## Tuning Ag3AuS2 (R32) to a target volume per atom by way of the strain along [0001] under uniaxial stress

This search looks for the strain along [0001] under uniaxial stress that brings the volume per atom of Ag3AuS2 (R32) to 21.843 Å³, within 0.010 Å³, using LDA in Quantum ESPRESSO 7.5. Possible settings: -0.8, 0, +0.8 and +1.6 % only.

A first calculation at 0 % yields 21.761 Å³.

Next run: +1.6 %, chosen because the value is too low and stretching a crystal usually gives it more volume. It gives 21.937 Å³.

Following a straight line through the last two runs, about +0.75 % should hit the target. At +0.8 %, the nearest setting available, the result is 21.850 Å³.

Close enough to 21.843 Å³, and the search stops here.